Among 12 crystals that contain titanium, I'm looking for one whose mean nearest-neighbour distance comes to 2.111 Å, within 0.030 Å. Method: MACE-MPA-0 in MACE, one candidate per run. Here is the known mean atomic mass for every candidate:

<table>
<tr><th>candidate</th><th>mean atomic mass (u)</th></tr>
<tr><td>TiCu4S4 (I-42m)</td><td>48</td></tr>
<tr><td>HfTiSi2 (Pmc2_1)</td><td>71</td></tr>
<tr><td>Ti4Co7Si3Ge3 (R3m)</td><td>53</td></tr>
<tr><td>Ti2Nb3N5 (P-6m2)</td><td>44</td></tr>
<tr><td>TiAlNiCu (F-43m)</td><td>49</td></tr>
<tr><td>Ti3SnO8 (P3m1)</td><td>33</td></tr>
<tr><td>Ti3VO6 (R3)</td><td>29</td></tr>
<tr><td>Zr3Ti4MoSi8 (Pmm2)</td><td>49</td></tr>
<tr><td>HfTiSn2O6 (Pmm2)</td><td>56</td></tr>
<tr><td>TiNiPt2Si4 (Pm)</td><td>76</td></tr>
<tr><td>Ti3Cu2P6TeO24 (R3)</td><td>27</td></tr>
<tr><td>TiSnO4 (Pmn2_1)</td><td>38</td></tr>
</table>

Past results on crystals that contain titanium point one way. A higher mean atomic mass usually comes with a larger mean nearest-neighbour distance, and that helps decide what to try.

First candidate: TiCu4S4. Its mean nearest-neighbour distance comes out at 2.324 Å.

The result is above the target, so the next candidate should have a lower mean atomic mass. TiSnO4 has 38 u and comes out at 2.000 Å.

A straight line through the last two results puts the target at a mean atomic mass of about 41 u. Among the remaining candidates, Ti2Nb3N5 comes nearest, at 44 u. It gives 2.194 Å.

Nothing found after three runs. The goal was 2.111 Å, and the results point to a mean atomic mass somewhere between 38 u and 44 u. No candidate left to try sits in that range. The nearest value came from Ti2Nb3N5, with 2.194 Å.